We search 11 crystals of three elements for a band gap of 1.38 eV. The tolerance is 0.06 eV. Candidates are calculated one after the other with LDA (VWN) in FLEUR MaX-R8.1. The structures come from an earlier relaxation with PBEsol.

The table lists the mean atomic mass of each candidate, which is already known.

| candidate | mean atomic mass (u) |
|---|---|
| Ga4InP5 (I-4m2) | 55 |
| Ba2BrN (R-3m) | 92 |
| InAlN2 (I-42d) | 42 |
| Ba2HN (P-3m1) | 72 |
| LaPd2Pb (P4/mmm) | 140 |
| TaNbBi2 (Imm2) | 173 |
| MnFeNi2 (Pmmm) | 57 |
| Cu2SnSb (P-6m2) | 92 |
| Ta3VC4 (Cmmm) | 80 |
| GaBP2 (P-4m2) | 36 |
| ScAlO3 (P6_3/mmc) | 24 |

Earlier results for crystals of three elements show that a higher mean atomic mass mostly goes with a smaller band gap. This guides the choice. We start with Ba2BrN. It gives 0.90 eV. Below the target, the search moves to a lower mean atomic mass and takes Ba2HN (72 u). This gives 1.39 eV. This is the crystal sought. In total, two runs were made.